We want to find, among 13 crystals of space group P-3m1, a crystal with a volume per atom of 28.2 Å³, allowing 0.6 Å³ either way. The volume per atom is calculated for one candidate after another with rVV10 in the unnamed plane-wave code.

Here is the mean atomic mass of each candidate, known before the search begins.

```json
[
  {"candidate": "Ga2Pb2Te5", "mean atomic mass (u)": 132},
  {"candidate": "TaSn4S10", "mean atomic mass (u)": 65},
  {"candidate": "Al2Ge2Se5", "mean atomic mass (u)": 66},
  {"candidate": "B2SbN", "mean atomic mass (u)": 39},
  {"candidate": "NiPtO4", "mean atomic mass (u)": 53},
  {"candidate": "Ga2Ge2S5", "mean atomic mass (u)": 49},
  {"candidate": "PtSnSe4", "mean atomic mass (u)": 105},
  {"candidate": "Ge3Se2S4", "mean atomic mass (u)": 56},
  {"candidate": "Ga4GeTe7", "mean atomic mass (u)": 104},
  {"candidate": "ZrSnSe4", "mean atomic mass (u)": 88},
  {"candidate": "Mg2Al2Se5", "mean atomic mass (u)": 55},
  {"candidate": "Al2Ge2Te5", "mean atomic mass (u)": 93},
  {"candidate": "Ti3Se2S4", "mean atomic mass (u)": 48}
]
```

When we look at earlier results for crystals of space group P-3m1, a higher mean atomic mass tends to go with a larger volume per atom. That gives us a sensible way to choose.

First up is TaSn4S10, for which we obtain 22.9 Å³. Too low. The next candidate should have a higher mean atomic mass, so we take Al2Ge2Te5, at 93 u, and get 28.3 Å³. This lies within the tolerance, so the search ends with this crystal.